Problem: which of 12 crystals that contain cadmium has a formation energy of −0.5950 eV/atom, within 0.0500 eV/atom? The formation energy is calculated with MACE-MPA-0 in MACE, one candidate at a time. Previous calculations provide the mean nearest-neighbour distance of all candidates. They are collected in the following table.

```
candidate	mean nearest-neighbour distance (Å)
Cd2SeSO8 (C2/m)	1.696
Zn2CdSe3 (Imm2)	2.520
MgZnCd2O4 (Cm)	2.047
Cd7Si (P4/mmm)	3.110
MgZn4CdO6 (P2/m)	2.164
CdSn2Pb3S6 (Cmmm)	2.829
MgAlGa3CdSe8 (R3m)	2.590
Cd3Pb3Te5S (Pmmm)	3.078
MgZnCd2Se4 (Pm)	2.577
Be2Cd4Se3S3 (P3m1)	2.403
ZrCdO3 (cubic perovskite)	2.249
Mg4CdPdAs4 (Pm)	2.659
```

Earlier results for crystals that contain cadmium show that those with a larger mean nearest-neighbour distance mostly have a higher formation energy. This guides the choice of the next candidate.

1. We start with Cd7Si. The result is 0.1397 eV/atom.
2. Since the value exceeds the target, we move to a smaller mean nearest-neighbour distance and take Mg4CdPdAs4, whose mean nearest-neighbour distance is 2.659 Å. The result is −0.4270 eV/atom.
3. A straight line through the last two results puts the target at a mean nearest-neighbour distance of about 2.525 Å. Of the remaining candidates, Zn2CdSe3 comes nearest (2.520 Å). It gives −0.6884 eV/atom.
4. A line through the last two points meets the target at a mean nearest-neighbour distance of about 2.570 Å. MgZnCd2Se4, with 2.577 Å, lies closest and yields −0.7987 eV/atom.
5. For MgZnCd2Se4, the value moved away from the target. This shows that the mean nearest-neighbour distance is not the only factor. We continue. Since the value is below the target, we move to a larger mean nearest-neighbour distance and take MgAlGa3CdSe8, whose mean nearest-neighbour distance is 2.590 Å. The result is −0.6398 eV/atom.

The result is within the tolerance, so this is the crystal that was looked for.